Which of 9 crystals with the zinc-blende structure that contain carbon reaches a bulk modulus of 181.9 GPa, within 3.0 GPa? MACE-MPA-0 calculations in MACE 0.3.16 test one candidate at a time.

From earlier calculations, the candidates have the following volumes per atom:

```json
[
  {"candidate": "TaC", "volume per atom (Å³)": 13.808},
  {"candidate": "HfC", "volume per atom (Å³)": 15.995},
  {"candidate": "GeC", "volume per atom (Å³)": 12.360},
  {"candidate": "TiC", "volume per atom (Å³)": 13.079},
  {"candidate": "MoC", "volume per atom (Å³)": 12.699},
  {"candidate": "SiC", "volume per atom (Å³)": 10.550},
  {"candidate": "NbC", "volume per atom (Å³)": 14.153},
  {"candidate": "ZrC", "volume per atom (Å³)": 16.327},
  {"candidate": "SnC", "volume per atom (Å³)": 16.069}
]
```

Earlier results for crystals with the zinc-blende structure that contain carbon show that a larger volume per atom mostly goes with a lower bulk modulus, which guides the choice.

The first candidate, MoC, gives 153.9 GPa.

To go up, the next choice is SiC, whose volume per atom of 10.550 Å³ is smaller. It gives 217.3 GPa.

The linear estimate from the last two results is a volume per atom of about 11.750 Å³. The closest remaining candidate is GeC, at 12.360 Å³: 180.9 GPa.

This crystal is the one the search was looking for.